Search over share of In replaced by Pd for a target maximum atomic spin moment of InCoCuAg (P3m1)

At which share of In replaced by Pd does the maximum atomic spin moment of InCoCuAg (P3m1) reach 1.63 μB, within 0.02 μB? Calculations with PBEsol in VASP are used to find it. Calculations are limited to 0, 33.3, 66.7 and 100 %.

The search begins at 33.3 %, which gives 1.58 μB.

This is under the target. A second point is needed to see which way to move, so the next run is at 66.7 %: 1.64 μB. That meets the target of 1.63 μB. Search complete.